The biaxial strain in the (0001) plane at which ZrVSe2S2 (P-3m1) reaches a chosen maximum atomic spin moment

Problem: find the biaxial strain in the (0001) plane for which the maximum atomic spin moment of ZrVSe2S2 (P-3m1) is 1.347 μB, within 0.010 μB. Method: calculations with PBE, carried out in SIESTA. The geometry of each crystal was taken from a previous relaxation with PBE+D3(BJ). Calculations can only be carried out at the following settings: -1.5, 0, +1.5 and +3 %.

At 0 %, the first calculation gives 1.313 μB. The value lies below the target, but from one run we cannot tell which way to move. A run at +1.5 % gives 1.368 μB. The settings 0 % and +1.5 % are neighbours, and the target of 1.347 μB lies between their results, but neither result is within the tolerance. The closer of the two is +1.5 %, with 1.368 μB. A straight line between the two results reaches the target at about +0.9 %.